## Finding the biaxial strain in the (001) plane that gives Mg2SO (P4/mmm) a chosen band gap

At which biaxial strain in the (001) plane does the band gap of Mg2SO (P4/mmm) come to 3.274 eV, within 0.006 eV? This is answered with calculations using PBE in Elk 10.4.9. All structures used here had first been relaxed with PBEsol. At settings other than -1, -0.5, 0, +0.5 and +1 %, no runs could be done.

We start at 0 %, which gives 3.209 eV. Because the value is too low and one run gives no direction, a second calculation is done at +0.5 %. The result is 3.177 eV.

The last two runs give a linear estimate of about -1.02 %. The nearest setting to this is -1 %, where the result is 3.272 eV. This meets the target within the tolerance, which ended the search.